The task is to determine the pressure that brings the volume per atom of Hf3Ti3C4 (P3m1) to 12.9 Å³ within 0.1 Å³. All runs use r2SCAN in VASP. The set of permitted settings is 0, 4, 8, 12 and 16 GPa. Runs outside this set are not possible.

At 0 GPa, the first result is 13.9 Å³. Value so far: too high. Known behaviour: pressure lowers the volume per atom. Next setting: 8 GPa, result 13.2 Å³. A straight line through the last two runs reaches the target at about 11.4 GPa. The nearest available setting is 12 GPa, which gives 12.9 Å³. The target of 12.9 Å³ is met within tolerance, and the search stops here.